Which of 13 crystals of space group Cmce has a maximum zone-centre phonon frequency without LO shift of 239.3 cm⁻¹, within 20.0 cm⁻¹? To find out, the maximum zone-centre phonon frequency without LO shift is calculated for one candidate at a time with MACE-MPA-0 in MACE.

The mean atomic mass is already known for every candidate, and the table below lists it.

| candidate | mean atomic mass (u) |
|---|---|
| MgHfO3 | 50.16 |
| LaBi2 | 185.62 |
| PtGe2 | 113.45 |
| Ca2IrO4 | 48.05 |
| LaSeO | 77.96 |
| Sr2Tl2CuO6 | 67.59 |
| LaSn2 | 125.44 |
| LaTeO | 94.17 |
| LaSO | 62.32 |
| Ca2RhO4 | 35.29 |
| Ga | 69.72 |
| Ca2OsO4 | 47.77 |
| LuBi2 | 197.64 |

Earlier results for crystals of space group Cmce show that those with a higher mean atomic mass mostly have a lower maximum zone-centre phonon frequency without LO shift. This trend guides the choice of which candidate to try next.

1. The first candidate is LaSeO, and its maximum zone-centre phonon frequency without LO shift comes out as 434.6 cm⁻¹.
2. Because the last value is too high, the next candidate should have a higher mean atomic mass. LaSn2, at 125.44 u, is chosen and yields 130.0 cm⁻¹.
3. Drawing a straight line through the two latest results, we expect the target near a mean atomic mass of 108.40 u. The closest remaining candidate is PtGe2 (113.45 u), which yields 213.8 cm⁻¹.
4. If the last two results are joined by a straight line, the target falls at a mean atomic mass of about 109.80 u. The nearest candidate still available is LaTeO, at 94.17 u, with a result of 407.1 cm⁻¹.

The results gathered so far, read alongside the rule that steered the search, point to a mean atomic mass somewhere between 94.17 u and 113.45 u for the crystal we are looking for. None of the remaining candidates lies in that range, so the search stops here. Of all the crystals computed, PtGe2 came nearest, at 213.8 cm⁻¹.